The goal is the pressure at which Cr2GaC (P6_3/mmc) has a volume per atom of 10.67 Å³, to within 0.01 Å³. Each run uses PBEsol in the unnamed code. Only -2, -1, 0, 0.3, 0.7, 1.5 and 3 GPa are open to calculation.

The first setting tried is 3 GPa. It yields 10.59 Å³. So far the result is too low. We know that pressure lowers the volume per atom. That points to 1.5 GPa, which gives 10.67 Å³. The target is 10.67 Å³, and this result lies within the tolerance. We stop here.